Dependence of the volume per atom of Si2GeSn (Cm) on strain along [100] under uniaxial stress

For Si2GeSn (Cm), the strain along [100] under uniaxial stress is varied until the volume per atom is within 0.02 Å³ of 23.35 Å³. All runs use LDA in VASP 6.6.1. Calculations are available only at -3.6, -2.4, -1.2 and 0 %.

The search starts at 0 %, which gives 23.50 Å³. Value so far: too high. Physically, stretching a crystal usually gives it more volume. The search therefore moves to -2.4 %, with the result 23.22 Å³. Fitting a straight line to the last two results puts the target near -1.3 %. The run at -1.2 %, the closest available setting, gives 23.36 Å³. That lies within the tolerance, so no further runs are made.